Target: density of NiPtSi2 (Pmc2_1) equal to 9.89 g/cm³ ± 0.03 g/cm³, varying the pressure. Method: PBEsol, run in the unnamed plane-wave code. Only the settings 0, 5, 10 and 15 GPa can be computed.

At 15 GPa the calculation yields 10.33 g/cm³. Present result: too high. Relevant relation: pressure raises the density. Next setting: 5 GPa. Result at 5 GPa: 9.90 g/cm³. The result, 9.90 g/cm³ at 5 GPa, lies within the tolerance. The search ends after two runs.